Which number of layers brings the ionisation energy of MoS2 (P6_3/mmc) to a set value?

We look for the number of layers that brings the ionisation energy of MoS2 (P6_3/mmc) to 5.60 eV, with a tolerance of 0.03 eV. Each run uses r2SCAN+rVV10 in VASP. Before these calculations, another method, PBE+D3(BJ), relaxed the structures. For this task, you pick your runs from 1, 2, 3 and 4 layers and from nothing else.

The first run, at 1 layer, gives 6.13 eV.

The first value is too high, and the setting behind it already lies at the edge of the range. The remaining candidates all lie on one side, and 2 layers comes next. It yields 5.62 eV.

That meets the target within the tolerance. The search ends here, after two runs.